### Selecting from crystals of three elements by transverse speed of sound

A transverse speed of sound of 4.4 km/s, within 0.1 km/s, is sought among 11 crystals of three elements, calculating the candidates one by one with PET-OMAD-S in UPET 0.3.1.

The table below lists the volume per atom of every candidate, taken from earlier calculations.

```
candidate,structure,volume per atom (Å³)
Al5Sb3As2,Imm2,26.464
Mg3SbAs,C2/m,23.425
CaIrSi3,I4mm,17.100
RbK3I4,Pm-3m,44.444
Ti3NbC4,Pm-3m,10.188
AlGa2N3,P3m1,11.085
Zn3SeS2,Imm2,20.210
MgCd3Te4,P-43m,34.024
Pt4SiGe,C2/m,15.829
Ge2SnN4,R3m,11.059
ScAlPd2,Heusler,15.661
```

Among crystals of three elements, a larger volume per atom has mostly come with a lower transverse speed of sound in earlier results, which guides the selection. Starting with Zn3SeS2, the result is 2.6 km/s. The result is too low, which points to a smaller volume per atom. The next candidate is therefore Ti3NbC4, with a volume per atom of 10.188 Å³, and it gives 5.3 km/s. Drawn through the last two results, a straight line meets the target at a volume per atom of about 13.529 Å³. Nearest among those left is ScAlPd2, at 15.661 Å³. It yields 2.1 km/s. A straight line through the last two results puts the target at a volume per atom of about 11.727 Å³. Of the crystals left, AlGa2N3 comes nearest, at 11.085 Å³, and gives 4.5 km/s. This crystal matches the target, and the search ends here.